Which of 12 crystals of space group P-4m2 has a transverse speed of sound of 2.423 km/s, within 0.070 km/s? Candidates are calculated one after another with PET-OMAD-S in UPET 0.3.1.

Known values of mean atomic mass for all candidates are listed below.

| candidate | mean atomic mass (u) |
|---|---|
| NbAl2W5 | 133 |
| AlBN2 | 16 |
| SiGe2Sn | 73 |
| AlGaBi2 | 129 |
| Ga3InAs4 | 78 |
| GaInAs2 | 84 |
| Si7Sn | 39 |
| GaInP2 | 62 |
| GaInN2 | 53 |
| GaInSb2 | 107 |
| ZnHgS2 | 83 |
| Ga3InSb4 | 101 |

In earlier results for crystals of space group P-4m2, crystals whose mean atomic mass is higher mostly had a lower transverse speed of sound. The search follows this rule within the family.

1. For Ga3InSb4, the first candidate, the calculation gives 2.047 km/s.
2. The value is below the target. A candidate with a lower mean atomic mass, GaInAs2 at 84 u, gives 2.312 km/s.
3. Joining the two latest results by a straight line points to a mean atomic mass of roughly 77 u. Ga3InAs4, with 78 u, is nearest among those left and yields 2.430 km/s.

The search ends here, since this crystal meets the target of 2.423 km/s.